Calculations with r2SCAN in the unnamed code were used to find the biaxial strain in the (001) plane at which the volume per atom of LiCl (rock salt) came to 16.82 Å³, to within 0.04 Å³. Runs were available for -2, -1, 0, +1 and +2 %, and only for these.

Starting at −1 %, the calculation returned 16.49 Å³.

It is known that stretching a crystal usually gives it more volume. With the value too low, +1 % was chosen next and gave 16.91 Å³.

The target was enclosed by the runs at −1 % and +1 %. The next run, at 0 %, lay between them and gave 16.70 Å³.

No setting met the tolerance. The target of 16.82 Å³ lay between the results for the neighbouring settings 0 % and +1 %, but neither was close enough. The closest was +1 %, with 16.91 Å³, and a straight line between the two results reached the target at about +0.6 %.